In this example we had 9 crystals that contain zirconium and wanted to find one with a formation energy of -1.2670 eV/atom, within 0.1000 eV/atom. We calculated the formation energy with PBEsol in SIESTA, one candidate at a time.

The following table shows the mean nearest-neighbour distance for each candidate, taken from earlier calculations.

```
candidate,mean nearest-neighbour distance (Å)
ZrNi (CsCl type),2.73
Zr4C3N (Pm-3m),2.32
Sr2ZrHfO6 (P4mm),2.17
ZrTiGe2 (Amm2),2.65
ZrHfN2 (R-3m),2.25
ZrSnS4 (P-4m2),2.53
SrZr2PbO6 (Fm-3m),2.24
ZrTiSn2S8 (C2/m),2.50
ZrAlAu (half-Heusler),2.71
```

Our choice was guided by earlier results for crystals that contain zirconium. In those, a larger mean nearest-neighbour distance had mostly come with a higher formation energy.

1. We started with ZrAlAu. Its formation energy was -0.5544 eV/atom.
2. We were above the target. Following the rule of thumb, we tried ZrSnS4, whose mean nearest-neighbour distance of 2.53 Å is smaller. The result was -0.9197 eV/atom.
3. The last two results defined a straight line, which met the target at a mean nearest-neighbour distance of about 2.36 Å. We chose Zr4C3N (2.32 Å) as the closest match and obtained -1.3274 eV/atom.

This was the crystal we had been looking for, so the search stopped here.